Searching crystals that contain sulfur for a given bulk modulus

Here the goal is a bulk modulus of 72.6 GPa, to within 1.0 GPa, among 12 crystals that contain sulfur. I did the calculations one by one with PET-OMat-S in UPET 0.3.1.

Earlier calculations give the volume per atom of each candidate, listed in the table below.

| candidate | volume per atom (Å³) |
|---|---|
| MgHg3S4 (Pm) | 26.0 |
| ZnAlSbS (R3m) | 25.4 |
| BeHgS2 (P3m1) | 20.0 |
| Co2Sb2PS (Pm) | 17.0 |
| Hg5Te2S3 (I-4m2) | 30.7 |
| NbCr2AlS6 (R3) | 17.9 |
| Mg3PbS4 (Pm-3m) | 20.7 |
| LiAlS2 (R-3m) | 16.0 |
| Mn2Cd4Se3S3 (P3m1) | 26.6 |
| CdHgSeS (I-4m2) | 28.4 |
| InCd2CuS4 (I-42m) | 23.8 |
| Zn4CdTe2Se2S (Cm) | 26.4 |

I chose the next candidate using a trend from earlier results: for crystals that contain sulfur, a larger volume per atom mostly means a lower bulk modulus.

1. First I calculated MgHg3S4 and got 50.8 GPa.
2. The value is too low, so Mg3PbS4 is tried next for its smaller volume per atom of 20.7 Å³. It gives 64.0 GPa.
3. Fitting a straight line to the last two results, the target should be at a volume per atom of roughly 17.2 Å³. The closest remaining candidate is Co2Sb2PS (17.0 Å³), which gives 119.4 GPa.
4. A linear estimate from the last two results gives a volume per atom of roughly 20.1 Å³, so I went with BeHgS2 (20.0 Å³), the closest left, and got 62.8 GPa.
5. The straight line through the last two points hits the target around a volume per atom of 19.5 Å³. NbCr2AlS6 is closest among the rest, with 17.9 Å³, and gives 73.1 GPa.

This is the one, and the search ends here.